MoS2 (R3m): solving for the strain along [1-100] under uniaxial stress that yields a given band gap

At what strain along [1-100] under uniaxial stress does MoS2 (R3m) reach a band gap of 0.840 eV, to within 0.010 eV? To find out, we run r2SCAN+D3(BJ) calculations in the unnamed code at several settings. Calculations are possible at -2, -1, 0, +1 and +2 %, and at no other settings.

At 0 %, the first calculation comes out at 1.004 eV. Too high so far. A second run at −2 % will show which direction to take, and it gives 1.038 eV. The step took us in the wrong direction, so the next run is at +1 %, on the opposite side. The result is 0.921 eV. The last two results, joined by a straight line, point to about +3.1 %. Running at the nearest available setting, +2 %, gives 0.841 eV. This meets the target within the tolerance. The search took four runs in total.

The table below lists every run described above, in the order they were carried out.

| strain (%) | band gap (eV) |
|---|---|
| 0 | 1.004 |
| −2 | 1.038 |
| 1 | 0.921 |
| 2 | 0.841 |